Finding the strain along [001] under uniaxial stress at which GaIn2As2P (Cm) reaches a target transverse strain

The question: at which strain along [001] under uniaxial stress does the transverse strain of GaIn2As2P (Cm) reach −0.161 %, within 0.030 %? We answer it with MACE-MPA-0 calculations in MACE. The available settings are -1, -0.5, +0.5 and +1 %. No other values can be run.

At −1 %, the first run gives 0.297 %.

We try +0.5 % next, because the value is too high and a crystal that is stretched in one direction usually shrinks across it. The run gives −0.151 %.

This meets the target of −0.161 %. The search took two runs.